For MoC (WC type), the pressure is adjusted until the change in volume per atom comes to -1.31 %, within 0.20 %. The change in volume per atom is calculated with r2SCAN in the unnamed code. Runs are available only at 5, 10, 15 and 20 GPa.

The first run, at 15 GPa, gives -3.76 %. The result is too low. To learn the direction, a second run is made at 20 GPa. It gives -4.86 %. A linear estimate from the last two runs puts the target near 3.9 GPa. The closest setting is 5 GPa, which gives -1.34 %. The search finished after three runs. The last result is within the tolerance.